Matching a target volume per atom within a set of crystals of space group Pn-3m

This search examines 12 crystals of space group Pn-3m for a volume per atom of 26.5 Å³, with a tolerance of 0.8 Å³. Each candidate is calculated individually with PBE, using VASP.

For all candidates, the mean atomic mass is available in advance, as shown below.

```
candidate	mean atomic mass (u)
Au2Sb	172
Al3As2	46
BeS2	24
Y2F	66
RuS2	55
AlO2	20
SiGe2	58
Fe2Sb	78
TeS2	64
Si2N	23
Al3Rh2	57
Li2Ru	38
```

For crystals of space group Pn-3m, earlier results indicate that the volume per atom is mostly larger where the mean atomic mass is higher. This trend is used to choose the next candidate.

The first candidate is Al3As2, with a calculated volume per atom of 23.1 Å³. Since the result is too low, the search moves to a higher mean atomic mass. The candidate TeS2, whose mean atomic mass is 64 u, gives 32.0 Å³. A linear estimate from the two latest results gives a mean atomic mass of approximately 53 u. Of the candidates not yet calculated, RuS2 lies nearest at 55 u, and it yields 21.4 Å³. The value is below the target. A higher mean atomic mass is therefore sought, and SiGe2 (58 u) is calculated next, giving 25.8 Å³. This crystal therefore meets the target of 26.5 Å³, and the search concludes after four runs.